The question here: at what biaxial strain in the (001) plane does the in-plane stress of TaAlO4 (Pbcn) reach 4.47 GPa, within 0.40 GPa? We answer it with PET-MAD-S 1.6 calculations in UPET 0.3.1. Keep in mind that the runs are limited to -1, -0.5, +0.5 and +1 %.

Our first calculation is at -1 %, and it gives -4.50 GPa. So far the result is too low. We know that more stretching needs more tensile stress. That points us to -0.5 %, and this run gives -2.22 GPa. Going by a straight line through the two latest runs, the target sits at about +0.97 %. We run at +1 % and obtain 4.24 GPa. This is within the tolerance, and no further runs are needed.